We seek, among 10 crystals of space group P3m1 that contain iridium, a crystal with a lattice parameter a of 4.1830 Å to within 0.0600 Å. Each candidate is calculated in turn with PET-MAD-S 1.6, using UPET.

What is known in advance is the mean atomic mass of each candidate, set out below.

```
candidate,mean atomic mass (u)
CuAgRhIr,117
Al3CuIrMo3,78
CuAgIrRu,116
Ir7Si2Ge2,141
AgIrRuMo,124
Al3CuIr,67
Al12CuAgIr2,55
TiAgIrRu,112
CuPtIrRu,138
AlCuAgIr,98
```

Earlier results for crystals of space group P3m1 that contain iridium show that those with a higher mean atomic mass mostly have a smaller lattice parameter a. This guides the choice among the candidates. The search starts with CuAgIrRu, and the result is 2.7156 Å. Since the result falls short of the target, we turn to a lower mean atomic mass and take Al12CuAgIr2, with 55 u, which gives 4.3011 Å. Joining the last two results by a straight line suggests a mean atomic mass of about 60 u for the target. Among the crystals not yet calculated, Al3CuIr, with 67 u, lies nearest, and its result is 4.1889 Å. This is the crystal that was sought, and the search ends here.